For SbI3Cl8 (P-1), the formation energy is to be brought to -0.8448 eV/atom, within 0.0500 eV/atom, by varying the share of Cl replaced by F. Calculations with SevenNet-0+D3(BJ) in SevenNet 0.13.0 supply the values. The accessible settings are limited to 0, 12.5, 62.5, 75 and 100 %.

A first calculation at 75 % yields -1.3837 eV/atom. This is too low, and one run does not show which direction to take. A second run at 62.5 % gives -1.2461 eV/atom. A straight line through the last two runs reaches the target at about 26 %. The nearest available setting is 12.5 %, which gives -0.8294 eV/atom. The target was -0.8448 eV/atom. This result is within the tolerance, so no further run is needed.

All runs are collected in the following table, in chronological order.

```
share replaced (%)  formation energy (eV/atom)
75                                     -1.3837
62.5                                   -1.2461
12.5                                   -0.8294
```